Calculations with PBE, run in VASP, are used to find the share of Rb replaced by K that gives Rb2Pd3Te4 (Fddd) a volume per atom of 32.1 Å³ within 0.1 Å³. Only the settings 0, 25, 50, 75 and 100 % are available for runs.

The search begins at 50 %, with a result of 32.3 Å³. The value is too high, but a single run does not indicate the direction. A second run at 100 % gives 31.3 Å³. The runs at 50 % and 100 % lie on either side of the target. The next run, at 75 %, gives 31.8 Å³. Result: no setting found. The target (32.1 Å³) lies between the values from 50 % and 75 %, two neighbouring settings, and both miss the tolerance. The closest value is 32.3 Å³, from 50 %. A linear estimate between them gives about 60 %.